Which share of Se replaced by S brings the mean nearest-neighbour distance of TaSe2 (CdI2 type) to 2.576 Å, within 0.007 Å? LDA calculations in SIESTA are made at several settings to find out. Runs are available only at 0, 25, 50, 75 and 100 %.

At 50 %, the first result is 2.488 Å.

Since the value is too low and its trend unknown, the next run goes to 75 % and gives 2.465 Å.

The direction was wrong. On the other side, at 25 %, the result is 2.533 Å.

Still short of the target after a step in the right direction, the search moves on to 0 %: 2.578 Å.

This lies within the tolerance of the target, so the search ends.

The runs, interpolated, put exactly 2.576 Å at about 1.1 %.